The aim was to identify which of 9 crystals that contain nitrogen had a band gap of 0.52 eV within 0.02 eV. Candidates were calculated one after the other with r2SCAN+rVV10 in VASP. The calculations were carried out on structures relaxed with PBE. The following table contains the mean atomic mass of all candidates, which was known in advance.

| candidate | mean atomic mass (u) |
|---|---|
| GaInN2 (P-4m2) | 53.14 |
| YSc3Ga3N7 (I4mm) | 37.93 |
| Sc8AlBN10 (R-3m) | 26.88 |
| Si2GeN4 (I-42d) | 26.40 |
| Cr6IrRuN2 (P4/mmm) | 63.33 |
| GaInSb2N4 (R3m) | 60.51 |
| CrWSiN (Pmm2) | 69.48 |
| VWN2 (Imm2) | 65.70 |
| GaInN2 (Pm) | 53.14 |

Previous results on crystals that contain nitrogen showed the mean atomic mass and the band gap mostly moving in opposite directions, those with a higher mean atomic mass having a smaller band gap. This guided the search.

First, 0.48 eV was obtained for GaInN2 (P-4m2). This result was too low, so a crystal with a lower mean atomic mass was taken next: YSc3Ga3N7, with 37.93 u, gave 0.50 eV. This crystal was therefore identified as the one sought, and the search ended after two runs.